**A target minimum direct gap sought across crystals of space group R-3c**

This entry documents a search among 12 crystals of space group R-3c for a minimum direct gap of 6.2 eV (tolerance 0.2 eV), evaluating candidates individually with HSE06 in the unnamed code. Prior to these calculations, all structures had been relaxed using PBEsol. The candidates and their known mean atomic mass are as follows.

| candidate | mean atomic mass (u) |
|---|---|
| Cr2O3 | 30.40 |
| Sr3As2 | 82.54 |
| MgCO3 | 16.86 |
| Co2O3 | 33.17 |
| Al2O3 | 20.39 |
| LiNbO3 | 29.57 |
| Ga2O3 | 37.49 |
| YScO3 | 36.37 |
| Y2O3 | 45.16 |
| In2O3 | 55.53 |
| LiTaO3 | 47.18 |
| Sc2O3 | 27.58 |

The choice of candidate is guided by earlier results for crystals of space group R-3c: where the mean atomic mass is higher, the minimum direct gap is mostly smaller. The first calculation, for Cr2O3, yields 4.5 eV. This result is too low. A crystal with a lower mean atomic mass is therefore next. This is MgCO3, with a mean atomic mass of 16.86 u. It gives 7.7 eV. On a straight line through the last two points, the target corresponds to a mean atomic mass of approximately 23.21 u. The nearest remaining crystal, Al2O3 (20.39 u), gives 8.0 eV. Contrary to the tendency assumed, Al2O3 gives a result further from the target. Other factors besides the mean atomic mass evidently play a part. To bring the result down, a crystal with a higher mean atomic mass is chosen, namely LiNbO3 at 29.57 u, and it yields 4.1 eV. The straight line through the two most recent results reaches the target at a mean atomic mass of about 24.63 u. Sc2O3, whose mean atomic mass of 27.58 u is nearest, yields 6.2 eV. With this result the target of 6.2 eV is met within the tolerance, and this crystal is therefore the answer.